Question: which of 10 tellurium-doped crystals that contain phosphorus has a change in volume per atom of 1.42 %, within 0.09 %? The change in volume per atom is calculated with MACE-MPA-0+D3(BJ) in MACE 0.3.16, one candidate at a time. Earlier calculations already provide the distances to the site's neighbours of the candidates, shown here:

| candidate | crystal structure | defect | mean distance to neighbours (Å) |
|---|---|---|---|
| K2Be2AsP | P-6m2 | Te-doped, cell of 24 atoms | 2.3521 |
| As5P | Aem2 | Te-doped, cell of 36 atoms | 2.7045 |
| Al2AsP | R3m | Te-doped, cell of 28 atoms | 2.6658 |
| Ga4As3P | P-43m | Te-doped, cell of 32 atoms | 2.6890 |
| Al3AsPN | P3m1 | Te-doped, cell of 24 atoms | 2.6025 |
| Ga3P3H2 | R3m | Te-doped, cell of 32 atoms | 2.6157 |
| Al2In4Sb5P | P3m1 | Te-doped, cell of 36 atoms | 2.8358 |
| In3SbP2 | P3m1 | Te-doped, cell of 24 atoms | 2.8879 |
| Ga2InAsP2 | I-4m2 | Te-doped, cell of 30 atoms | 2.6793 |
| Al2In2AsP3 | Pm | Te-doped, cell of 32 atoms | 2.7566 |

Since a larger distance to the site's neighbours has mostly meant a smaller change in volume per atom for tellurium-doped crystals that contain phosphorus in earlier results, the next candidate is picked by its distance to the site's neighbours.

The search starts with Te-doped Ga3P3H2, which gives 4.39 %.

The result is too high. Next comes Te-doped Al2In4Sb5P, whose distance to the site's neighbours is larger (2.8358 Å). It gives 0.13 %.

Linear estimate: a distance to the site's neighbours of about 2.7691 Å. Nearest remaining candidate Te-doped Al2In2AsP3 (2.7566 Å), result 0.97 %.

A straight line through the two latest results reaches the target at a distance to the site's neighbours of about 2.7142 Å. Next is Te-doped As5P, the closest left at 2.7045 Å, giving 1.44 %.

That matches the target of 1.42 %, so this is the crystal sought, found after four runs.